We want the biaxial strain in the (001) plane at which HfS3 (P2_1/m) has a density of 5.63 g/cm³, give or take 0.02 g/cm³. To find it we run SevenNet-l3i5+D3(BJ) calculations with SevenNet. What we have to work with is a fixed set of settings, namely 0, +1.5, +3 and +4.5 %.

Beginning at 0 %, the result is 5.75 g/cm³. What we have so far is too high. Physics helps here: stretching a crystal usually lowers its density. Following that, the next setting is +3 %, and it gives 5.53 g/cm³. From the last two runs, a straight line suggests about +1.6 %. So +1.5 % is next, being the nearest we have, and it comes out at 5.64 g/cm³. That is within the tolerance of the target, so the search stops here.